### Finding the thickness of a film with (11-20) faces that gives MgZnSeS (P3m1) a chosen band gap

We look for the thickness of a film with (11-20) faces that brings the band gap of MgZnSeS (P3m1) to 3.13 eV, with a tolerance of 0.03 eV, using SCAN calculations in VASP 6.6.1. The geometries come from an earlier relaxation with PBE. Calculations are possible at 4.1, 6.1, 8.1 and 10.1 Å, but not at any setting in between.

The first calculation is made at 4.1 Å and gives 3.55 eV. At the extreme setting the value is too high. With no setting further out to try, the search has to continue on the opposite side, and 6.1 Å is the next candidate. Its result is 3.13 eV. This is within the tolerance, so the search stops here.